We sought the biaxial strain in the (10-10) plane at which the volume per atom of SiC (wurtzite) reaches 10.08 Å³, within 0.02 Å³, using Vashishta calculations in LAMMPS. No setting other than -1.5, -0.75, 0, +0.75 and +1.5 % is accessible to the calculations.

We started at 0 % and obtained 10.17 Å³.

So far the result is too high. It is known that stretching a crystal usually gives it more volume. The search therefore moves to −0.75 %. There the value is 10.08 Å³. This run, at −0.75 %, gave 10.08 Å³ and met the target. In total, the search took two runs.